Searching among crystals of three elements for a chosen minimum direct gap

The aim is to find which of 15 crystals of three elements has a minimum direct gap of 3.741 eV, within 0.200 eV. The minimum direct gap is calculated with PBEsol in Quantum ESPRESSO, one candidate at a time. Earlier calculations provide the formation energy for every candidate. These values are collected in the following table.

```
candidate         structure  formation energy (eV/atom)
TaAsO4               Pmn2_1                     −2.0414
Cs3AuSe            P6_3/mmc                     −0.5320
Pb2SeS                 R-3m                     −0.5495
Ga3InP4               P-43m                     −0.3363
Al2GaN3                Pmmn                     −0.9645
Na3YCl6              P2_1/c                     −2.0579
RbTaO3                 C2/m                     −2.6852
Cu7AgO4                P2/m                     −0.3534
RbLiF2                 C2/c                     −2.8410
K3AuO                 Pm-3m                     −0.6875
Al4AsP3                 R3m                     −0.5377
TaVO5                  Cmcm                     −2.4812
ScIn3O6               P-3m1                     −2.0553
CsSrH3     cubic perovskite                     −0.4046
Al2SiO5                Cmcm                     −2.9457
```

Earlier results for crystals of three elements show that those with a higher formation energy mostly have a smaller minimum direct gap. This trend guides the choice of the next candidate.

The search starts with K3AuO. Its calculated minimum direct gap is 0.529 eV.

To raise the value toward the target, we move to a lower formation energy with TaVO5, whose formation energy is −2.4812 eV/atom. Its result is 1.009 eV.

The result lies below the target, so the next choice is RbLiF2, with a lower formation energy of −2.8410 eV/atom. This gives 6.390 eV.

A straight line through the last two results puts the target at a formation energy of about −2.6639 eV/atom. Of the crystals left, RbTaO3 comes nearest (−2.6852 eV/atom), and it gives 3.684 eV.

That value is close enough to the target of 3.741 eV, so this crystal is the one sought.